## Search over pressure for the volume per atom of InAlSb2 (P-4m2)

InAlSb2 (P-4m2), volume per atom. Want 28.1 Å³, within 0.2 Å³. Will scan pressure. r2SCAN+D3(BJ) calculations in GPAW. We can compute at 0, 2, 4 and 8 GPa and at no other settings.

At 0 GPa the value is 31.5 Å³. 4 GPa is next, because pressure lowers the volume per atom and the value so far is too high. It gives 29.5 Å³. By a straight line through the last two points, the target lies at about 6.8 GPa. The run at 8 GPa, the closest setting available, gives 28.0 Å³. Close enough to 28.1 Å³. Search done after three runs.